Reaching a target bulk modulus in ZnS (zinc blende) by adjusting the share of Zn replaced by Cd

Which share of Zn replaced by Cd gives ZnS (zinc blende) a bulk modulus of 74 GPa, within 1 GPa? Calculations with PBEsol, carried out in VASP 6.6.1, settle this. Runs can be carried out at 0, 25, 50, 75 and 100 %, and at no other setting.

The first setting tried is 75 %. It gives 66 GPa. The target lies above this value. A second run at 100 % is needed to see which way the value moves. It returns 62 GPa. A linear estimate from the last two results points to about 25 %. The closest setting that can be used is 25 %. It yields 74 GPa. This meets the target of 74 GPa within the tolerance. Three runs were needed in total.

The complete sequence of runs is given in the table that follows.

```json
[
  {"share replaced (%)": 75, "bulk modulus (GPa)": 66},
  {"share replaced (%)": 100, "bulk modulus (GPa)": 62},
  {"share replaced (%)": 25, "bulk modulus (GPa)": 74}
]
```